Question: at which thickness of a film with (11-20) faces does the electron affinity of LiAlO2 (R-3m) reach 2.10 eV, within 0.02 eV? Calculations with HSE06@PBE in GPAW answer it. The geometries used here were relaxed with PBE beforehand. The only available settings are 4.2, 5.7, 7.1 and 8.5 Å.

At 8.5 Å, the first run gives 2.04 eV. The opening run took the outermost setting and fell short of the target. This leaves a single direction open. Moving to 7.1 Å gives 2.11 eV. With this result inside the tolerance, the search is complete.